This section describes a search over 12 single layers that contain arsenic. The target is an electron affinity of 3.73 eV, with a tolerance of 0.06 eV, and each electron affinity is computed with PBE in VASP, one candidate at a time.

We start from results that are already available. Earlier calculations give the following values of band gap for the candidates.

| candidate | band gap (eV) |
|---|---|
| As2Te3 | 0.6 |
| Bi2As4Te3Se6 | 0.7 |
| BiAsS3 | 1.0 |
| As4Se5S | 1.8 |
| GeAs | 1.4 |
| SiGeAsP | 1.6 |
| AlAs | 1.3 |
| CdAsO3 | 0.9 |
| SiAs | 1.7 |
| AsN | 1.9 |
| Si3AsP2 | 1.7 |
| As | 0.8 |

In single layers that contain arsenic, as earlier results show, the electron affinity mostly decreases as the band gap becomes larger. This served as our guide in the search.

For Bi2As4Te3Se6, the first candidate, the calculated electron affinity is 4.82 eV. The result is above the target. We therefore pick AlAs, whose band gap is larger at 1.3 eV, and obtain 3.94 eV. The next candidate is chosen with a straight line through the last two results, which meets the target at a band gap of about 1.4 eV. This is closest to GeAs (1.4 eV), which gives 3.82 eV. A straight-line estimate through the latest two results gives a band gap of about 1.5 eV. Of the candidates not yet calculated, SiGeAsP lies nearest, at 1.6 eV, and yields 3.93 eV. With SiGeAsP the value went the wrong way, contrary to the rule of thumb. This shows that the band gap alone does not decide the result, and the search goes on. To bring the value down, we take Si3AsP2, which has a larger band gap (1.7 eV). This gives 3.93 eV. Too high, so we move to a larger band gap. The candidate As4Se5S has 1.8 eV and gives 3.73 eV. Since this crystal meets the target, we stop here.